Searching crystals of two elements for a chosen Fermi velocity

We look for the crystal among 12 crystals of two elements whose Fermi velocity is 2.6 ×10⁵ m/s, within 0.2 ×10⁵ m/s, and calculate the Fermi velocity of one candidate at a time with LDA (VWN) in FLEUR. Before these calculations, the crystal structures had been relaxed with PBE+D3(BJ). The following table gives the known mean atomic mass of all candidates.

| candidate | mean atomic mass (u) |
|---|---|
| LaI2 (I4/mmm) | 130.9 |
| CoSe (P4/nmm) | 69.0 |
| NbSe2 (R3m) | 83.6 |
| ZrTe2 (CdI2 type) | 115.5 |
| WS3 (ReO3 type) | 70.0 |
| CrN (I4/mmm) | 33.0 |
| PdBi2 (I4/mmm) | 174.8 |
| PdTe2 (CdI2 type) | 120.5 |
| PdAs2 (I4/mmm) | 85.4 |
| TiN (I4/mmm) | 30.9 |
| HgS (NiAs type) | 116.3 |
| CoS (P4/nmm) | 45.5 |

Earlier results indicate that, within crystals of two elements, the Fermi velocity is mostly higher where the mean atomic mass is higher. This trend guides the selection.

We begin with PdBi2 and obtain 8.9 ×10⁵ m/s. That is too high, so the next candidate has a lower mean atomic mass: CoS, at 45.5 u. It gives 2.5 ×10⁵ m/s. The search ends with CoS, whose value of 2.5 ×10⁵ m/s meets the target after two runs.